## Searching crystals of three elements for a chosen minimum optical phonon frequency

The question: which of 12 crystals of three elements has a minimum optical phonon frequency of 15 cm⁻¹, within 3 cm⁻¹? The minimum optical phonon frequency is calculated with PET-OMat-S+D3(BJ) in UPET 0.3.1, for one candidate at a time. The table shows the bulk modulus for every candidate, taken from earlier calculations.

| candidate | structure | bulk modulus (GPa) |
|---|---|---|
| Hf3Si3N8 | R3 | 154.2 |
| GaIn2Sb3 | Cmc2_1 | 44.3 |
| PtSnS4 | P2/m | 47.9 |
| WSnO5 | C2 | 129.2 |
| LaScO3 | P-6m2 | 110.8 |
| LiBS2 | I-42d | 74.6 |
| Al8Se5S3 | Cm | 29.1 |
| SiGe5P8 | Cc | 47.6 |
| Al3Ga5Te8 | P3m1 | 20.3 |
| Mg2AsCl | R3m | 29.9 |
| In4Se3S | R3m | 25.2 |
| GaIn5P6 | P3m1 | 67.3 |

We use a rule from earlier results for crystals of three elements. A higher bulk modulus usually comes with a higher minimum optical phonon frequency. This guides the choice.

GaIn2Sb3 comes first. Its minimum optical phonon frequency is 30 cm⁻¹. That is too high. So we pick a crystal with a lower bulk modulus: Al8Se5S3, whose bulk modulus is 29.1 GPa. It gives 23 cm⁻¹. The result is above the target. We move to Al3Ga5Te8, with a lower bulk modulus of 20.3 GPa. Its result is 11 cm⁻¹. The last two results, joined by a straight line, point to a bulk modulus of roughly 23.2 GPa. Next: In4Se3S (25.2 GPa), result 15 cm⁻¹. This crystal meets the target of 15 cm⁻¹. The search is complete.